# Finding a target volume per atom among crystals that contain magnesium

Among 8 crystals that contain magnesium, one with a volume per atom of 10.5 Å³, within 0.6 Å³, is sought. Calculations use PBEsol in VASP 6.6.1, for one candidate at a time. Each candidate is listed below with its known mean atomic mass.

| candidate | mean atomic mass (u) |
|---|---|
| Mg4Ga2Ag2Se7S (Pm) | 65 |
| Mg5Zn2S7 (Immm) | 34 |
| Li3MgIn4 (P-4m2) | 63 |
| MgScGaO4 (R3m) | 29 |
| SrMg2Sb2 (P-3m1) | 76 |
| CaMgTi2O6 (I-42m) | 26 |
| MgZn2S3 (Imm2) | 42 |
| Mg2ZnHgTe2S2 (Cm) | 79 |

Among crystals that contain magnesium, earlier results link a higher mean atomic mass to a larger volume per atom in most cases. This guides the search.

First comes Li3MgIn4. Its result is 20.8 Å³. Since the result is too high, MgScGaO4 comes next. Its mean atomic mass of 29 u is lower. The calculation gives 11.2 Å³. By a straight line through the last two results, the target needs a mean atomic mass of about 27 u. We pick CaMgTi2O6, whose mean atomic mass of 26 u is closest. It gives 10.6 Å³. This meets the target of 10.5 Å³, so the search ends here.